The objective is a shear modulus of 46 GPa for AlN (wurtzite), to within 3 GPa, by adjusting the share of N replaced by As. Each run is a PET-OMAD-S calculation in UPET. Only the following settings can be evaluated: 0, 16.7, 66.7, 83.3 and 100 %.

An initial run is made at 100 % and gives 35 GPa. The first run used the setting at one end of the available range, and its result was too low. Only settings on one side therefore remain, and the next run uses 83.3 %. It gives 41 GPa.

A straight line through the last two runs reaches the target at about 69 %. The nearest available setting is 66.7 %, which gives 48 GPa. This is within the tolerance of the target, and the search ends.